Which of 10 crystals that contain carbon has a Young's modulus of 275 GPa, within 20 GPa? We answer this by calculating one candidate at a time with PBE in the unnamed code. Previous calculations provide the formation energy of all candidates, and we summarise them in the table that follows.

<table>
<tr><th>candidate</th><th>formation energy (eV/atom)</th></tr>
<tr><td>Ge11C (P3m1)</td><td>0.2508</td></tr>
<tr><td>Sc6Cr2CN (Fm-3m)</td><td>-0.3178</td></tr>
<tr><td>Mn3GaC (Pm-3m)</td><td>-0.1643</td></tr>
<tr><td>Ta7NbC8 (C2/m)</td><td>-0.6569</td></tr>
<tr><td>Si9C (I-4m2)</td><td>0.1658</td></tr>
<tr><td>Co3HgC (Pm-3m)</td><td>0.2068</td></tr>
<tr><td>NbSiC2 (P6_3mc)</td><td>0.1041</td></tr>
<tr><td>LiMgC12 (P6/mmm)</td><td>0.0123</td></tr>
<tr><td>TiAlC2 (P4/mmm)</td><td>-0.1045</td></tr>
<tr><td>TiTaC2 (P4/mmm)</td><td>-0.8421</td></tr>
</table>

Previous results for crystals that contain carbon suggest a rule we can use here: a higher formation energy mostly comes with a lower Young's modulus. We pick candidates accordingly. Run 1: TiTaC2, which gives 521 GPa. The result is above the target. We therefore choose a candidate with a higher formation energy, namely Mn3GaC (-0.1643 eV/atom), and obtain 305 GPa. A straight line through the two latest points gives a formation energy of about -0.0702 eV/atom. The nearest candidate left is TiAlC2 (-0.1045 eV/atom), which gives 281 GPa. The search is complete: this is the crystal we were after, found after three runs.